Tuning the volume per atom of ScTaO4 (Cmc2_1) by pressure

We seek the pressure that brings the volume per atom of ScTaO4 (Cmc2_1) to 12.7 Å³, within 0.1 Å³, using PBEsol calculations in VASP. Given: calculations can be carried out at 0, 5, 10 and 15 GPa and at no intermediate or further setting.

Run 1 (15 GPa): 11.2 Å³.

Result so far: too low. Known relation: pressure lowers the volume per atom. Next setting accordingly: 10 GPa. Value: 11.6 Å³.

The linear estimate is about -3.7 GPa, and the nearest setting available is 0 GPa. It gives 12.7 Å³.

This is within the tolerance, and the search ends.